The aim is to find the share of W replaced by Nb that gives WSe2 (sheet) a distance to the site's neighbours of 2.5280 Å, to within 0.0080 Å. Runs with LDA in the unnamed code settle the question. Runs are available only at the following settings: 0, 6.25, 11.11 and 25 %.

At 0 %, the starting point, the result is 2.5073 Å. A first run at the edge of the range gave too low a value. There is nothing further out to try, so the search moves inward to 6.25 %, which yields 2.5472 Å. Here the search runs out of settings. The result for 0 % and the result for 6.25 % sit on either side of 2.5280 Å, but neither is within the tolerance. Of the two, 6.25 % comes closest with 2.5472 Å. Joining the two results with a straight line reaches 2.5280 Å near 3.2 %.